Tuning the lattice parameter c of TaNb3N4 (R-3m) by adjusting the pressure

The target is a lattice parameter c of 30.37 Å for TaNb3N4 (R-3m), to within 0.01 Å. Runs with r2SCAN in the unnamed code at different values of the pressure are used to locate it. Only the settings 0, 2.5, 5 and 7.5 GPa were available for the runs.

A first calculation at 0 GPa gives a value of 30.48 Å.

With the value too high, the choice of the next setting follows from the fact that pressure usually shortens the lattice parameters. Accordingly, 2.5 GPa is tried next, and it yields 30.40 Å.

The last step went the right way but not far enough, so the next run is at 7.5 GPa, further on. It gives 30.25 Å.

The target is enclosed by the runs at 2.5 GPa and 7.5 GPa. A run at 5 GPa, between these two, yields 30.33 Å.

Since the settings 2.5 GPa and 5 GPa are neighbours and their results bracket the target of 30.37 Å without either falling within the tolerance, no available setting satisfies the requirement. The closest is 2.5 GPa, which gives 30.40 Å. A straight-line estimate puts the target at about 3.6 GPa.